The mean nearest-neighbour distance of GaAlAs2 (R3m) as a function of strain along [0001] under uniaxial stress: locating the target

The question for GaAlAs2 (R3m) is at which strain along [0001] under uniaxial stress its mean nearest-neighbour distance reaches 2.4879 Å, within 0.0006 Å. We are answering it with PBE calculations in VASP. Only -1.5, -0.75, 0, +0.75 and +1.5 % are open to us as settings for the runs.

At 0 %, the starting point, the result is 2.4843 Å.

Our current value is too low, and stretching a crystal usually moves its atoms apart. That tells us which side to search, so the next setting was +1.5 %, giving 2.4892 Å.

A linear estimate from the last two runs points to about +1.10 %. The nearest available setting is +0.75 %, and it gives 2.4876 Å.

That result falls inside the tolerance, which completes the search.

All runs from this round are collected below, oldest first.

<table>
<tr><th>strain (%)</th><th>mean nearest-neighbour distance (Å)</th></tr>
<tr><td>0</td><td>2.4843</td></tr>
<tr><td>1.5</td><td>2.4892</td></tr>
<tr><td>0.75</td><td>2.4876</td></tr>
</table>